Finding the right share of Pt replaced by Pd for a chosen Poisson's ratio in PtAs2 (Pa-3)

We look for the share of Pt replaced by Pd that gives PtAs2 (Pa-3) a Poisson's ratio of 0.274, within 0.003. Each run is a PBEsol calculation in VASP. Runs were possible at a fixed set of settings only. These were 0, 25, 50, 75 and 100 %.

At 0 %, the calculation gives 0.255. A value that is too low at an end of the range leaves just one direction to go. So the search moves to 50 %. This run gives 0.273. This is close enough to the target of 0.274. The search stops after two runs.